# Locating the strain along [100] under uniaxial stress at which ScGaO3 (C2/m) attains a given volume per atom

The aim here is to find the strain along [100] under uniaxial stress for which ScGaO3 (C2/m) has a volume per atom of 11.71 Å³, within 0.01 Å³, using PBEsol calculations in VASP 6.6.1. Runs are limited to -3, -2, -1 and 0 %, and no intermediate settings are available.

A first calculation is made at 0 % and gives 11.76 Å³. So far the value is too high. It is known that stretching a crystal usually gives it more volume. The search therefore moves to −1 %, which gives 11.71 Å³. With this, the target of 11.71 Å³ is met within the tolerance, and the search stops here.